For NaCdSb (Pnma), we seek the biaxial strain in the (001) plane that yields a volume per atom of 26.835 Å³ to within 0.040 Å³, by means of PBEsol calculations in VASP 6.6.1. The settings considered here are limited to -0.8, 0, +0.8 and +1.6 %.

At 0 %, the first run returns 26.347 Å³. The result to date is too low. It is established that stretching a crystal usually gives it more volume, so the search continues with +0.8 %, for which a value of 26.591 Å³ is obtained. From a linear estimate through the last two points, the target should lie at roughly +1.60 %. At +1.6 %, the closest available setting, we obtain 26.839 Å³. The result agrees with 26.835 Å³ to within the tolerance, so the search ends here, after three runs in total.